Among 12 crystals that contain tin, we look for one with a band gap of 1.378 eV, to within 0.100 eV. Candidates are calculated one after another with PBE in CP2K 2026.2. The crystal structures had been relaxed with PBEsol before these calculations. For all candidates, the mean atomic mass is known in advance:

```
candidate	structure	mean atomic mass (u)
SnC	P3m1	65
Ni2CuAg3Sn2	Amm2	93
Si2Ge3Sn	Cm	65
Ni6Cu2AuSn3	P-3m1	86
ZrTi2SnO8	P-4m2	36
Sr2SnPbO6	P4/mmm	60
Si7Sn5	Cm	66
Ti2SnPb3O9	Cm	65
Ba3Zr2SnO9	P4/mmm	57
SnTeO4	Cmmm	52
Sn2PbO4	P4_2/mbc	73
InCo3SnS2	R-3m	68
```

The choice of candidate rests on a trend from earlier results for crystals that contain tin. Those with a higher mean atomic mass mostly show a smaller band gap.

The calculation for Sr2SnPbO6, the first candidate, gives 0.000 eV. Too low, so we move to a lower mean atomic mass. For ZrTi2SnO8, with 36 u, the result is 2.512 eV. A straight line through the last two results puts the target at a mean atomic mass of about 47 u. Of the remaining candidates, SnTeO4 comes nearest, at 52 u, and gives 0.642 eV. Outcome of the search: no crystal found. The guiding rule, applied to the data collected, narrows the mean atomic mass of the wanted crystal to the range from 36 u to 52 u. No candidate left untried has a mean atomic mass inside it. Closest so far: SnTeO4, at 0.642 eV.